Crystals of four elements: selection of a crystal with a given formation energy

For 13 crystals of four elements, the task is to find one whose formation energy equals -0.67 eV/atom within 0.10 eV/atom, by calculating the formation energy of single candidates in VASP with PBEsol.

The volume per atom of each candidate is known from earlier calculations and is listed below.

| candidate | volume per atom (Å³) |
|---|---|
| CoPt2RuSi4 (Pm) | 13.6 |
| Zr2HfNbO8 (P2/m) | 10.6 |
| GaIn4Sb3P2 (Imm2) | 29.3 |
| Zn2Pb2SeS3 (P3m1) | 26.3 |
| K6InAuS4 (R-3) | 33.1 |
| Si3Ge3SnC (P3m1) | 19.8 |
| HfNbCN (P-6m2) | 13.2 |
| La2HfCoO6 (P4/mmm) | 12.4 |
| InNi3PdBi (P3m1) | 14.8 |
| Al4GaIn5P10 (Pm) | 22.8 |
| ZrHfCrN3 (P3m1) | 10.5 |
| GaIn3SbAs3 (Pmm2) | 28.2 |
| SiGePbC (Pm) | 21.3 |

The choice of candidates is guided by earlier results for crystals of four elements, in which a larger volume per atom mostly goes with a higher formation energy. InNi3PdBi was calculated first and yielded -0.07 eV/atom. To bring the value down, the search moved to a smaller volume per atom: Zr2HfNbO8, with 10.6 Å³, gave -3.26 eV/atom. A straight line through the last two results put the target at a volume per atom of about 14.0 Å³. Of the remaining candidates, CoPt2RuSi4 came nearest (13.6 Å³) and gave -0.72 eV/atom. The result lies within the tolerance, and the crystal is taken as the one that was looked for.